The task is to find the pressure at which ZrAl3 (I4/mmm) has a lattice parameter a of 3.892 Å, to within 0.005 Å. Calculations with LDA, run in SIESTA, are used for this. Calculations are available only at the following settings: 0, 2.5, 5 and 7.5 GPa.

The first run, at 0 GPa, gives 3.956 Å.

So far the value is too high. It is known that pressure usually shortens the lattice parameters. The search therefore moves to 5 GPa, with the result 3.903 Å.

Continuing in the same direction, the next run is at 7.5 GPa, giving 3.879 Å.

The target of 3.892 Å falls between the results of two adjacent settings, 5 GPa and 7.5 GPa. Both miss the tolerance. The nearer result belongs to 5 GPa and is 3.903 Å. On a straight line between the two results, the target is reached at about 6.1 GPa.

For reference, the runs described so far are listed below in chronological order.

```
pressure (GPa),a (Å)
0,3.956
5,3.903
7.5,3.879
```